Which of 14 films with (010) faces has an ionisation energy of 8.44 eV, within 0.10 eV? The ionisation energy is calculated for one candidate at a time with LDA in CP2K. The band gap of each candidate, known from earlier calculations, is listed below.

```
candidate         crystal structure                     film  band gap (eV)
ZnCdSe2(010)                 Pmc2_1                   14.4 Å           1.20
Ga3As2P(010)                   Imm2                    5.9 Å           0.22
V2O5(010)                      Pmmn                   17.4 Å           0.46
AlGa2As3(010)                  Imm2                   18.1 Å           0.81
ZnBi(010)                      Pbca                    7.9 Å           0.22
TiSnO4(010)                    Cmmm                    6.7 Å           2.45
SnS(010)                       Pnma                    8.1 Å           0.90
NaNO2(010)                     Imm2                    8.1 Å           1.72
SnSiO4(010)                    Cmmm                    9.7 Å           1.51
Ga3AsN2(010)                 Cmc2_1                    8.9 Å           1.22
Ga2S3(010)                       Cc                   12.6 Å           1.79
TiO2(010)                      Pbca                    4.6 Å           3.36
Sc2Al4Ga3N9(010)                  –  14 Å, Sc at the surface           1.47
Ge2TeS(010)                      Cm                   11.9 Å           0.73
```

The choice is guided by earlier results for films with (010) faces, in which the ionisation energy is mostly higher where the band gap is larger.

1. For TiSnO4(010), the first candidate, the ionisation energy comes out as 7.82 eV.
2. To raise the result, TiO2(010), with a larger band gap of 3.36 eV, is calculated next: 8.40 eV.

This meets the target of 8.44 eV within the tolerance, so the crystal is the one looked for.